### Crystals of space group P3m1: identification of a crystal with a specified band gap

Target: band gap of 1.350 eV, within 0.060 eV, among 13 crystals of space group P3m1. Method B3PW91, program PySCF 2.15.1, one candidate per run. The crystal structures had been relaxed beforehand with PBEsol.

Candidates and their mean atomic masses, known in advance:

| candidate | mean atomic mass (u) |
|---|---|
| Al2SbAs | 62.66 |
| Cd3HgTe4 | 131.03 |
| InAlN2 | 42.45 |
| Al2InP3 | 43.62 |
| ZnCdSe2 | 83.93 |
| Zn2TeSe | 84.33 |
| ScAlN2 | 24.99 |
| GaBSbP | 58.32 |
| HgZnTe2 | 130.29 |
| CdPbSe2 | 119.39 |
| Si3Ge3Sn2 | 67.45 |
| Al3SbAs2 | 58.76 |
| SiGe3 | 61.49 |

For crystals of space group P3m1, a higher mean atomic mass has mostly been found together with a smaller band gap in earlier results. The next candidate was selected on this basis. The first candidate is Si3Ge3Sn2. Its band gap comes out as 0.000 eV. Below target, hence a candidate with a lower mean atomic mass: InAlN2 (mean atomic mass 42.45 u) gives 2.446 eV. Linear estimate: mean atomic mass about 53.65 u. The closest remaining candidate is GaBSbP, at 58.32 u. Result: 1.733 eV. From a straight line through the latest two points, a mean atomic mass of about 66.84 u is expected. Al2SbAs (62.66 u) is calculated next: 1.357 eV. This result meets the target of 1.350 eV, so the crystal sought has been found, after four runs.